We look for the biaxial strain in the (11-20) plane that brings the density of BP (wurtzite) to 2.88 g/cm³. A deviation of 0.01 g/cm³ is allowed. The method is HSE06, in the unnamed code. The choice of setting is limited to 0, +0.75, +1.5 and +2.25 %.

Start at 0 %. The result is 3.00 g/cm³.

The result is too high. Recall that stretching a crystal usually lowers its density. We therefore try +0.75 % and get 2.96 g/cm³.

Draw a straight line through the last two results. It meets the target near +2.25 %. So the next run is at +2.25 %, which gives 2.88 g/cm³.

The run at +2.25 % gives 2.88 g/cm³, which meets the target of 2.88 g/cm³.